**The band gap of crystals that contain nitrogen: a screening**

Which of 13 crystals that contain nitrogen has a band gap of 3.85 eV, within 0.10 eV? We calculate the band gap with HSEsol in the unnamed code, one candidate at a time. The crystal structures come from an earlier relaxation with PBEsol.

We start from the mean atomic mass of each candidate, which the table gives:

| candidate | structure | mean atomic mass (u) |
|---|---|---|
| AlGa2BN4 | Cm | 29.2 |
| BeAgN | P2_1/c | 43.6 |
| Sc2AlIn2N5 | Cm | 41.7 |
| Co4N | Pm-3m | 49.9 |
| Al2InN3 | P-3m1 | 35.1 |
| AlIn3N4 | P3m1 | 53.4 |
| Ga2InBN4 | P3m1 | 40.1 |
| Al2GaInN4 | I-4 | 36.8 |
| CaPCN | R3m | 24.3 |
| Sc2GaIn2N5 | Cm | 45.9 |
| MgGeN2 | P3m1 | 31.2 |
| YSc2In2N5 | C2/m | 47.8 |
| Al2Ga3BN6 | P3m1 | 29.8 |

The choice follows a trend from earlier results for crystals that contain nitrogen: those with a higher mean atomic mass mostly have a smaller band gap.

The first candidate, Al2GaInN4, gives 3.27 eV. The result lies below the target. We therefore turn to Al2InN3, whose mean atomic mass of 35.1 u is lower, and obtain 3.79 eV. That matches the target of 3.85 eV, and the search stops after two runs.